Finding a crystal with a set mean nearest-neighbour distance among crystals that contain gallium

Task: among 11 crystals that contain gallium, find one with a mean nearest-neighbour distance of 2.525 Å ± 0.030 Å. Each candidate is calculated separately with PET-OMAD-S in UPET 0.3.1. The mean atomic mass of each candidate is already known:

| candidate | mean atomic mass (u) |
|---|---|
| Ti6Al5Ga (C2/m) | 41 |
| Ga3In2P5 (Imm2) | 59 |
| GaInAs2 (Pm) | 84 |
| Al2GaIn3P6 (P1) | 54 |
| GaIn3As3P (Pmm2) | 84 |
| AlGa4In3Sb8 (Pm) | 102 |
| AlGa6As7 (R3m) | 69 |
| Ga4AsP3 (Amm2) | 56 |
| Ga2O3 (R3m) | 37 |
| Al2GaInN4 (Cm) | 37 |
| LaScGaN3 (I4mm) | 49 |

Among crystals that contain gallium, a higher mean atomic mass has mostly gone with a larger mean nearest-neighbour distance in earlier results, and the search uses this.

The calculation for AlGa4In3Sb8, the first candidate, yields 2.682 Å.

Above the target. Next is GaInAs2, whose mean atomic mass is lower at 84 u, with a result of 2.509 Å.

This crystal is the one sought, and the search ends here.